Ag (P6_3/mmc): thickness of a film with (10-11) faces needed for a given work function

Target: a work function of 4.656 eV (within 0.009 eV) for Ag (P6_3/mmc). The thickness of a film with (10-11) faces is varied and each setting is calculated with PBEsol in GPAW 26.7.0. The crystal structures were relaxed beforehand with r2SCAN. Calculations are available only at 4.2, 6.6, 9 and 11.4 Å.

Starting at 6.6 Å, the run gives 4.556 eV.

This is too low, and one run does not show which way to go, so a second run is made at 4.2 Å. It gives 4.652 eV.

The result meets the target of 4.656 eV within the tolerance. The search is complete.